Here the strain along [0001] under uniaxial stress is varied until the density of HfTi3AlN3 (P-3m1) lies within 0.01 g/cm³ of 6.71 g/cm³. Every run uses PET-OMat-S and the program UPET 0.3.1. It should be borne in mind that the computations are limited to 0, +1.2, +2.4 and +3.6 %.

The first run, at +3.6 %, gives 6.63 g/cm³. It is known that stretching a crystal usually lowers its density. With the present result too low, that points us towards +2.4 %, and the calculation there gives 6.67 g/cm³. A linear estimate from the last two runs puts the target at roughly +1.2 %. The nearest setting we can use is +1.2 %, and there the result is 6.71 g/cm³. The value is now close enough to 6.71 g/cm³, and no further runs are needed.